# Adjusting biaxial strain in the (001) plane to reach a target mean nearest-neighbour distance for Cd6HgPbSe8 (Pm)

At which biaxial strain in the (001) plane does the mean nearest-neighbour distance of Cd6HgPbSe8 (Pm) reach 2.6360 Å, within 0.0007 Å? I answer this with LDA calculations in SIESTA. In this workflow I am limited to the settings 0, +0.5, +1 and +1.5 %.

Starting at +0.5 %, I get 2.6343 Å. So far the result has been too low. Stretching a crystal usually moves its atoms apart, which is why I chose +1 % for the next run. The result was 2.6380 Å. Between the neighbouring settings +0.5 % and +1 % the result passes 2.6360 Å, but it lands within the tolerance at neither. The nearest result is 2.6343 Å, at +0.5 %. A straight-line estimate places the target at about +0.73 %.